### Finding the strain along [001] under uniaxial stress for a set transverse strain in Co3Ni2Si10 (C2/m)

Here, PBEsol calculations in VASP locate the strain along [001] under uniaxial stress that gives Co3Ni2Si10 (C2/m) a transverse strain of 0.50 % to within 0.05 %. Runs are possible at -2, -1, +1 and +2 % only.

A first run at +2 % returns −0.49 %. The current value is too low. It is known that a crystal that is stretched in one direction usually shrinks across it. This points the search to +1 %, and the run there gives −0.24 %.

The last two runs, joined by a straight line, point to about −2.0 %. The search takes −2 %, the nearest available, and obtains 0.49 %. With this result inside the tolerance, the search concludes after three runs.